# Matching a wanted band gap within crystals of three elements

I searched 17 crystals of three elements for a band gap of 2.11 eV, allowing 0.20 eV either way, calculating one candidate at a time with LDA in the unnamed code. The mean atomic mass of each candidate was already known. I list it below.

```json
[
  {"candidate": "TiZnO3", "structure": "R-3", "mean atomic mass (u)": 32},
  {"candidate": "YAgSb2", "structure": "P4/nmm", "mean atomic mass (u)": 110},
  {"candidate": "BiVO4", "structure": "I4_1/a", "mean atomic mass (u)": 54},
  {"candidate": "AlOCl", "structure": "Pmmn", "mean atomic mass (u)": 26},
  {"candidate": "MoSeS", "structure": "P-3m1", "mean atomic mass (u)": 69},
  {"candidate": "LaIrSi3", "structure": "I4mm", "mean atomic mass (u)": 83},
  {"candidate": "TaCuN2", "structure": "R-3m", "mean atomic mass (u)": 68},
  {"candidate": "Ca2AsI", "structure": "R-3m", "mean atomic mass (u)": 70},
  {"candidate": "Rb2Pt3S4", "structure": "Fmmm", "mean atomic mass (u)": 98},
  {"candidate": "LaPd3S4", "structure": "Pm-3n", "mean atomic mass (u)": 73},
  {"candidate": "SrSO4", "structure": "F-43m", "mean atomic mass (u)": 31},
  {"candidate": "LaIr2Si2", "structure": "I4/mmm", "mean atomic mass (u)": 116},
  {"candidate": "SrHfO3", "structure": "P4mm", "mean atomic mass (u)": 63},
  {"candidate": "AgInTe2", "structure": "chalcopyrite", "mean atomic mass (u)": 119},
  {"candidate": "K2SO4", "structure": "Pnma", "mean atomic mass (u)": 25},
  {"candidate": "CaMoO4", "structure": "I4_1/a", "mean atomic mass (u)": 33},
  {"candidate": "LaAlO3", "structure": "cubic perovskite", "mean atomic mass (u)": 43}
]
```

Among crystals of three elements, the earlier calculations mostly pair a higher mean atomic mass with a smaller band gap. I applied this rule only to crystals of three elements when choosing the next candidate.

First I calculated TaCuN2 and got 0.32 eV. The value lies below the target, so I went on to LaAlO3, whose mean atomic mass is lower (43 u). It gave 3.41 eV. A straight line through the last two results puts the target at a mean atomic mass of about 54 u. Of the candidates left, BiVO4 comes nearest with 54 u, and it gave 2.04 eV. This crystal is the one I was looking for, so the search ends here.